Tuning the minimum direct gap of AlN (P6_3/mmc) through the biaxial strain in the (10-10) plane

The aim is to find the biaxial strain in the (10-10) plane at which the minimum direct gap of AlN (P6_3/mmc) reaches 3.183 eV, within 0.020 eV. Calculations with PBE in VASP are used to answer this. The choice is limited to -1.5, -0.75, 0, +0.75 and +1.5 %, because runs were possible only at these settings.

Starting at 0 % gives a value of 3.269 eV. The value is too high. Since a single run does not show the direction, a second run follows at −0.75 %, giving 3.350 eV. A straight line through the last two runs reaches the target at about +0.80 %. The nearest available setting is +0.75 %, which gives 3.186 eV. This meets the target within the tolerance, which ended the search.